## A search of crystals that contain calcium for a given maximum zone-centre phonon frequency without LO shift

Given 11 crystals that contain calcium, we look for one whose maximum zone-centre phonon frequency without LO shift equals 192 cm⁻¹ within 30 cm⁻¹, calculating candidates one by one with MACE-MPA-0 in MACE. From earlier calculations, the candidates have the following volume per atom:

```
candidate           volume per atom (Å³)
Ca4SbAs (I4mm)                     29.92
Ca2Si2AsP2Cl3 (Cm)                 25.24
CaZn2TeS2 (Imm2)                   26.81
Ca3AlN3 (P4/mmm)                   16.52
Ca2Co2O5 (P4/mmm)                  11.91
KCaHfNbO6 (F-43m)                  13.57
SrCaNb2O6 (I-42m)                  13.09
NaCaSb (P4/nmm)                    33.71
CaIn2C2 (P2/m)                     18.75
BaCaC2O6 (R-3m)                    14.67
CaTi2ZnO6 (P4/mmm)                 11.55
```

The choice is guided by a trend seen in earlier results for crystals that contain calcium: a larger volume per atom mostly comes with a lower maximum zone-centre phonon frequency without LO shift.

We begin with CaZn2TeS2 and obtain 280 cm⁻¹. The value exceeds the target, so the choice moves to a larger volume per atom. Ca4SbAs (29.92 Å³) gives 216 cm⁻¹. The search therefore ends with this crystal.